# Finding the pressure at which VW3Se2S6 (P3m1) reaches a target mean nearest-neighbour distance

At which pressure does the mean nearest-neighbour distance of VW3Se2S6 (P3m1) reach 2.406 Å, within 0.001 Å? This section answers the question with r2SCAN+D3(BJ)-ATM calculations in the unnamed code. Calculations are available only at 0, 1, 2 and 4 GPa.

Beginning at 0 GPa, the calculation returns 2.413 Å. It is known that pressure usually brings the atoms closer together. Given a result that is too high, the search continued with 1 GPa, which gave 2.410 Å. A straight line through the last two runs reaches the target at about 2.3 GPa. The nearest available setting is 2 GPa, which gives 2.406 Å. This lies within the tolerance, and the search ends after three runs.